Calculations with PBEsol in the unnamed code are used to find out at which pressure the maximum zone-centre phonon frequency without LO shift of Lu2Si2O7 (C2/m) equals 1111.79 cm⁻¹, within 2.00 cm⁻¹. Only the following settings are available for runs: 0, 4, 8, 12 and 16 GPa.

Starting at 0 GPa, we find 1079.63 cm⁻¹. An initial calculation at the limit of the range gave a value below the target. Only settings in one direction are therefore left, and 8 GPa follows with 1111.44 cm⁻¹. Since this is within the tolerance, the search is finished after two runs.